# Looking for the right elastic constant C12 among crystals of space group R-3m that contain hydrogen

Which of these 10 crystals of space group R-3m that contain hydrogen has an elastic constant C12 of 76 GPa, within 3 GPa? We find out by calculating elastic constant C12 for one candidate after another with PET-OMat-S in UPET.

The table below collects the mean nearest-neighbour distance of the candidates, as found in earlier calculations.

| candidate | mean nearest-neighbour distance (Å) |
|---|---|
| NbSnH4 | 2.003 |
| TiNbH4 | 1.928 |
| LaLuH6 | 2.208 |
| LaScH4 | 2.150 |
| LaNdH6 | 2.356 |
| ZrNbH4 | 1.996 |
| ZrHfV2H8 | 1.883 |
| LaGdH6 | 2.295 |
| LaCeH6 | 2.359 |
| HfPbH6 | 2.014 |

Looking at earlier results for crystals of space group R-3m that contain hydrogen, we see that a larger mean nearest-neighbour distance usually comes with a lower elastic constant C12. That tells us where to look. Our first calculation is for LaGdH6, and it gives 44 GPa. This is too low. A crystal with a smaller mean nearest-neighbour distance is next. This is LaScH4, with a mean nearest-neighbour distance of 2.150 Å. It gives 38 GPa. So LaScH4 took us further from the target, even though mean nearest-neighbour distance said otherwise. Mean nearest-neighbour distance is only a rough guide, and the search continues. Since the result is below the target, we pick TiNbH4 with its smaller mean nearest-neighbour distance of 1.928 Å. That gives 122 GPa. A straight line through the last two results puts the target at a mean nearest-neighbour distance of about 2.050 Å. The closest remaining candidate is HfPbH6, at 2.014 Å, and it gives 75 GPa. That's within the tolerance of the target, so we have found our crystal.